**A target band gap and where to find it among crystals of three elements**

Which of these 12 crystals of three elements has a band gap of 5.8 eV, within 0.2 eV? The band gap is calculated for one candidate at a time with r2SCAN+D4 in the unnamed plane-wave code. The structures come from an earlier relaxation with PBE+D3(BJ).

Already known for all candidates is the mean atomic mass, listed below.

| candidate | structure | mean atomic mass (u) |
|---|---|---|
| InCuBr4 | P3m1 | 83.00 |
| Ga8Se7S | Cm | 71.42 |
| CaMgCl4 | C2/m | 34.36 |
| Ga4TeS3 | P3m1 | 62.83 |
| In8Se7S | Cm | 93.96 |
| In2TeSe | Cm | 109.05 |
| Bi4Te3S3 | C2/m | 131.49 |
| MgZnCl4 | C2/m | 38.58 |
| InAgBr4 | P3m1 | 90.38 |
| AsPS3 | P2_1/c | 40.42 |
| NaInBr4 | P3m1 | 76.24 |
| GaInSe2 | Pm | 85.62 |

In earlier results for crystals of three elements, the band gap was mostly smaller where the mean atomic mass was higher. This helps decide which candidate to try.

The first candidate is Bi4Te3S3. Its band gap comes out at 0.4 eV.

That is too low, so next is a crystal with a lower mean atomic mass. This is MgZnCl4, at 38.58 u, and it gives 5.1 eV.

That is below the target. A crystal with a lower mean atomic mass should help, so CaMgCl4 (34.36 u) is next, giving 5.8 eV.

This crystal meets the target, and we stop.